Tuning the density of Si7Ge (P-43m) by biaxial strain in the (001) plane

The question is which biaxial strain in the (001) plane gives Si7Ge (P-43m) a density of 2.72 g/cm³, allowing 0.01 g/cm³. It is settled by PBE calculations in GPAW. The data cover the settings -3.6, -2.4, -1.2 and 0 % and no others.

Starting at -2.4 % yields 2.76 g/cm³. The value so far is too high. Since stretching a crystal usually lowers its density, the next setting is 0 %, on the side this points to. It gives 2.67 g/cm³.

Drawing a straight line through the two latest results puts the target near -1.3 %. At -1.2 %, the nearest setting, the result is 2.72 g/cm³. With that, the result lies within the tolerance, and the search stops after three runs.